For AlAgS2 (P3m1), we are looking for the share of Al replaced by Ga that gives a density of 5.451 g/cm³ within 0.040 g/cm³. Each run is a PBEsol calculation in VASP 6.6.1. The available settings are 0, 33.3, 66.7 and 100 %, and nothing in between can be run.

At 66.7 %, the starting point, the result is 5.192 g/cm³. This falls short of the target, and a single run gives no direction, so we added a run at 0 %. The result is 4.625 g/cm³. The linear estimate from the two most recent runs is about 97 %, so we went to the nearest available setting, 100 %. That gives 5.471 g/cm³. This is close enough to the target of 5.451 g/cm³, and we stop after three runs.

The runs above are summed up in the table that follows, in the order we ran them.

| share replaced (%) | density (g/cm³) |
|---|---|
| 66.7 | 5.192 |
| 0 | 4.625 |
| 100 | 5.471 |